### The strain along [0001] under uniaxial stress that gives SiC (P6_3mc) a chosen mean nearest-neighbour distance

Calculations with r2SCAN, run in VASP, were used to find the strain along [0001] under uniaxial stress that brings the mean nearest-neighbour distance of SiC (P6_3mc) to 1.8317 Å, allowing a deviation of 0.0030 Å. For this question the available runs cover -4.5, -3, -1.5 and 0 % only.

Starting at 0 %, the calculation gives 1.8848 Å. Given that stretching a crystal usually moves its atoms apart, a result that is too high calls for a move toward −1.5 %. The run there gives 1.8684 Å. By a linear estimate from the last two runs, the target should lie near −4.9 %. Using the closest available setting, −4.5 %, gives 1.8330 Å. This result lies within the tolerance, and the search ends.